Target: a density of 7.4 g/cm³, within 0.2 g/cm³, from a pool of 10 crystals of space group C2. Each run covers one candidate, using PBEsol in GPAW. The candidates and their known mean atomic masses are as follows.

| candidate | mean atomic mass (u) |
|---|---|
| GeSnSe2S2 | 68.9 |
| Cu6HS2Cl | 48.2 |
| Na6HS2Cl | 23.9 |
| Al2In4Sb3As3 | 91.9 |
| NbCrP8 | 39.3 |
| Al5Ga2As7 | 57.1 |
| HfTiSi3Ge | 63.9 |
| TiTaSi3Ge | 64.3 |
| Sn2Pb3Te3SeS | 135.3 |
| Ti2GeO6 | 29.4 |

Earlier results for crystals of space group C2 show that those with a higher mean atomic mass mostly have a higher density. This guides the choice of candidates.

First up is HfTiSi3Ge: 6.9 g/cm³.

With the result too low, we turn to GeSnSe2S2, which has a higher mean atomic mass (68.9 u). Result: 4.2 g/cm³.

Contrary to the rule of thumb, GeSnSe2S2 moved further from the target. Mean atomic mass alone does not decide the outcome, and we carry on. Since the result falls short, the next pick has a higher mean atomic mass: Sn2Pb3Te3SeS at 135.3 u, yielding 7.5 g/cm³.

The search is therefore over: this crystal meets 7.4 g/cm³.